Question: which of 10 crystals that contain hafnium has a formation energy of −2.2990 eV/atom, within 0.1000 eV/atom? We calculate the formation energy with PBE in VASP, one candidate at a time.

Known mean nearest-neighbour distances of the candidates, from earlier calculations:

| candidate | structure | mean nearest-neighbour distance (Å) |
|---|---|---|
| SrLiLaHf3O9 | P3m1 | 2.1075 |
| HfFe2 | cubic Laves | 2.6101 |
| BaCaHf2O6 | Imm2 | 2.1787 |
| ZrHfSi3 | Cc | 2.5929 |
| HfSn3O8 | Immm | 2.0918 |
| Hf2AsC | R-3m | 2.4384 |
| MgHfO3 | R-3 | 2.0439 |
| HfTaC2 | P6_3mc | 2.0685 |
| ZrHfWMo3 | R3m | 2.8380 |
| HfZnSb2 | R3m | 2.7295 |

Among crystals that contain hafnium, a larger mean nearest-neighbour distance has mostly gone with a higher formation energy in earlier results, so the search uses that. HfFe2 first. Its formation energy is −0.3469 eV/atom. The result is above the target, so we move to a smaller mean nearest-neighbour distance. BaCaHf2O6 has 2.1787 Å and gives −3.3549 eV/atom. The value falls short. A larger mean nearest-neighbour distance should help, so Hf2AsC, at 2.4384 Å. It gives −0.9512 eV/atom. So this is where the search stops. Going by the results so far and the rule we used to pick candidates, the crystal we want should have a mean nearest-neighbour distance between 2.1787 Å and 2.4384 Å. None of the untried candidates falls in that range. The closest we got was BaCaHf2O6's, at −3.3549 eV/atom.